Calculations with PBE in VASP were made to find at which thickness of a film with (0001) faces the mean nearest-neighbour distance of SiO2 (P3_221) would come to 1.5827 Å, with a tolerance of 0.0010 Å. Only the settings 5.5, 7.4, 9.2 and 11 Å were open to calculation.

A first run was made at 9.2 Å. It gave 1.5991 Å. As the result lay above the target and the direction was not yet known, a second run was made at 7.4 Å. This gave 1.5924 Å. The value had moved the right way but not far enough. The next run was made further along, at 5.5 Å, and gave 1.5822 Å. With this value inside the tolerance, the search was complete after three runs.